## Finding the strain along [11-20] under uniaxial stress at which TiMoSe2S2 (P3m1) reaches a given density

TiMoSe2S2 (P3m1): which strain along [11-20] under uniaxial stress gives a density of 4.871 g/cm³, to within 0.005 g/cm³? Calculations with rVV10 in VASP 6.6.1 should answer this. The available settings are -1.5, 0, +1.5 and +3 %. No runs are possible between or beyond them.

Run 1, at 0 %, gives 4.938 g/cm³. +3 % next, because the value is too high and stretching a crystal usually lowers its density. Result: 4.868 g/cm³. This is close enough to 4.871 g/cm³, so the search ends here, after two runs. For exactly 4.871 g/cm³, interpolation between the runs gives a setting of about +2.87 %.